I want the pressure that brings the maximum zone-centre phonon frequency without LO shift of GaInTeSe (P-6m2) to 292.6 cm⁻¹, within 1.0 cm⁻¹, and I find it through PBE+D3(BJ) calculations in VASP 6.6.1. Only the following settings can be used for a run: 0, 1, 2 and 4 GPa.

At 0 GPa, the first calculation yields 270.1 cm⁻¹.
Run one was made at the extreme setting and fell short of the target. With the remaining settings all on one side, 1 GPa came next. Its result was 275.2 cm⁻¹.
The straight line through the last two results crosses the target at about 4.4 GPa. At the nearest setting, 4 GPa, I get 293.2 cm⁻¹.
With that, the target is met and no further runs are needed.